Calculations with PET-MAD-S 1.6 in UPET are used to search 10 films that contain indium for one with a surface energy of 1.42 J/m², within 0.02 J/m². Only one candidate is calculated at a time.

The following values of the mean nearest-neighbour distance are available from earlier calculations.

\begin{tabular}{lrrr}
\hline
candidate & crystal structure & film & mean nearest-neighbour distance (Å) \\
\hline
GaInN2(100) & Pmn2\_1 & 10.0 Å & 1.957 \\
InC(0001) & P6\_3/mmc & 5.0 Å & 2.219 \\
GaIn2SbAs2(010) & Imm2 & 13.1 Å & 2.556 \\
In4CuAg(100) & I422 & 6.8 Å & 2.712 \\
AlIn4As4P(11-20) & R3m & 4.3 Å & 2.509 \\
InTlTe2(100) & I4/mcm & 12.6 Å & 3.011 \\
AgInTe2(11-20) & R3m & 4.7 Å & 2.724 \\
InBP2(11-20) & R3m & 5.5 Å & 2.071 \\
In5As2P3(11-20) & R3m & 4.3 Å & 2.525 \\
GaIn2Sb2As(010) & Imm2 & 8.6 Å & 2.779 \\
\hline
\end{tabular}

Earlier results for films that contain indium show that those with a larger mean nearest-neighbour distance mostly have a lower surface energy. This is used to guide the choice of the next candidate. A first calculation is made for In5As2P3(11-20), giving 0.55 J/m². This is too low, so a crystal with a smaller mean nearest-neighbour distance is taken next: GaInN2(100), whose mean nearest-neighbour distance is 1.957 Å. It gives 1.43 J/m². This crystal meets the target within the tolerance, and no further candidates are examined after two runs.